Calculations with PBE+D3(BJ) in VASP were used to determine at which strain along [11-20] under uniaxial stress the uniaxial stress of YMoSe3 (P3m1) came to −0.323 GPa, within 0.060 GPa. The calculations were restricted to the settings -1.5, -0.75, +0.75 and +1.5 %, and no other values were accessible.

A first run was made at −1.5 % and gave −0.662 GPa.

Because more stretching needs more tensile stress, and the value obtained so far was too low, the appropriate next setting was −0.75 %. It gave −0.338 GPa. The run at −0.75 % gave −0.338 GPa, which met the target of −0.323 GPa after two runs in all.